Calculations with PBE in VASP are used to search 12 crystals of space group Imm2 that contain sulfur for a volume per atom of 31.7 Å³, within 0.4 Å³. One candidate is calculated at a time. The mean atomic masses of the candidates are known beforehand and are tabulated below.

| candidate | mean atomic mass (u) |
|---|---|
| MgCd2Te2S | 89.4 |
| NbPtSe2S2 | 85.0 |
| TiSnAs2S2 | 63.4 |
| CaZn2TeS2 | 60.4 |
| GeBi2Te3S | 129.3 |
| ReMoTe2S2 | 100.2 |
| PtWSe2S2 | 100.2 |
| Zn2HgSe2S | 86.9 |
| GeAs2Te3S | 91.0 |
| GeSb2Te3S | 104.4 |
| Zn4CdSe4S | 72.2 |
| Sr2PtS2O2 | 66.6 |

Previous results for crystals of space group Imm2 that contain sulfur suggest that a higher mean atomic mass is mostly accompanied by a larger volume per atom. The next candidate is chosen on this basis.

Starting with NbPtSe2S2, the calculation yields a volume per atom of 21.6 Å³. The result lies below the target, so GeBi2Te3S is taken next because of its higher mean atomic mass of 129.3 u. It gives 33.3 Å³. With the result too high, a candidate with a lower mean atomic mass is selected, namely ReMoTe2S2 at 100.2 u. It yields 22.4 Å³. To raise the result, the next crystal has a higher mean atomic mass: GeSb2Te3S, at 104.4 u. Its calculation gives 31.3 Å³. The crystal sought has thus been found after four runs.